# Searching crystals of four elements for a chosen density

Here we have 8 crystals of four elements. We want one whose density is 8.14 g/cm³, give or take 0.10 g/cm³. The runs use HISS in the unnamed code, one candidate at a time.

We start from the mean atomic mass, which is known for all candidates:

| candidate | structure | mean atomic mass (u) |
|---|---|---|
| LiLuRhSb | F-43m | 102 |
| BaCaTi2O6 | Pmm2 | 37 |
| LiYRhSb | F-43m | 80 |
| LiScRhSb | F-43m | 69 |
| Ba2HfTiO6 | P4/mmm | 60 |
| AlGa4InN6 | Cmmm | 42 |
| Li2InSbSe4 | I-4m2 | 71 |
| CoNi2RuSi8 | R-3m | 42 |

Among crystals of four elements, a higher mean atomic mass mostly goes with a higher density. Earlier results show this. It guides our choice. First we calculate Li2InSbSe4. Its density is 5.35 g/cm³. The result is too low. A crystal with a higher mean atomic mass should help. We choose LiLuRhSb, at 102 u, and get 9.80 g/cm³. Too high. We need a lower mean atomic mass, so we take LiYRhSb (80 u). It gives 7.47 g/cm³. The search ends here without a match. From the results so far and the rule behind the search, the wanted crystal should have a mean atomic mass between 80 u and 102 u. No untried candidate falls in that range. The closest result was that of LiYRhSb, at 7.47 g/cm³.